Using PBE in VASP 6.6.1, I look for the biaxial strain in the (010) plane at which the volume per atom of Y2ScNbO7 (Cm) equals 15.800 Å³, within 0.030 Å³. You can choose among -2.4, -1.2, 0, +1.2 and +2.4 %, since these are the settings at which runs can be done.

I start at 0 % and get 16.070 Å³. With the value too high, I look at what we know: stretching a crystal usually gives it more volume. This points me to −2.4 %, and that run gives 15.793 Å³. That is within the tolerance, which ends the search. Between the runs, an interpolation puts the exact value of 15.800 Å³ at about −2.34 %.